The task is to find, among 10 crystals of space group P-43m, one whose effective electron mass is 1.07 mₑ to within 0.04 mₑ. Each candidate is calculated in turn with r2SCAN in VASP 6.6.1.

Before starting, it helps to look at what is already known. The minimum direct gap of each candidate has been calculated before and is given below.

| candidate | minimum direct gap (eV) |
|---|---|
| TaCu3Se4 | 0.990 |
| Y4P2Te3 | 0.352 |
| Cu3AgBr4 | 0.812 |
| AlB3N4 | 4.161 |
| Ti3SiC4 | 1.020 |
| NbCu3Se4 | 1.965 |
| Si5Sn3 | 0.807 |
| VCu3Se4 | 1.346 |
| Cd4Te3Se | 1.014 |
| HfTi3Se8 | 0.307 |

Earlier results for crystals of space group P-43m show that those with a larger minimum direct gap mostly have a larger effective electron mass. We use this to guide the choice.

The search starts at HfTi3Se8, and the effective electron mass we obtain is 0.26 mₑ. That is too low, so we turn to a crystal with a larger minimum direct gap: NbCu3Se4, with 1.965 eV. It gives 1.07 mₑ. This crystal is the one we were looking for, since its result lies within the tolerance of the target.